Our task is to find a crystal. It should have a minimum direct gap of 2.293 eV, within 0.100 eV. The candidates are 13 crystals of four elements, and we calculate them one by one with r2SCAN in the unnamed plane-wave code. For each candidate, the volume per atom has been calculated before. These values are collected below.

```
candidate           volume per atom (Å³)
ZrTiSn2O6 (R3m)                     13.6
Mg2ZnCdTe4 (Pm)                     32.8
MgH2SeO5 (C2/c)                     10.7
AlGaTeO6 (P-42_1m)                  10.0
Cd6Te3SeS2 (P31m)                   30.7
ScTaPb2O6 (P2_1/c)                  13.3
Nb2ZnCdO7 (Imma)                    12.3
AlIn5As2P4 (P3m1)                   26.0
GaPSe2S2 (C2)                       24.9
Mg2Zn4Te3S3 (Cm)                    25.2
Y3Sc4GaN8 (Pmmm)                    12.5
K3NaTe2O8 (P-3m1)                   17.3
InCdAgSe3 (Cm)                      28.4
```

We can use earlier results for crystals of four elements. In these, a larger volume per atom usually comes with a smaller minimum direct gap. So the volume per atom helps us choose. We start with Mg2Zn4Te3S3. The calculation gives 1.236 eV. The target is higher than this. We move to a crystal with a smaller volume per atom. That is K3NaTe2O8, at 17.3 Å³. The result is 3.302 eV. The value lies above the target. The next candidate should have a larger volume per atom. GaPSe2S2 has 24.9 Å³, and it gives 2.350 eV. So this crystal matches the target of 2.293 eV. We can stop the search now.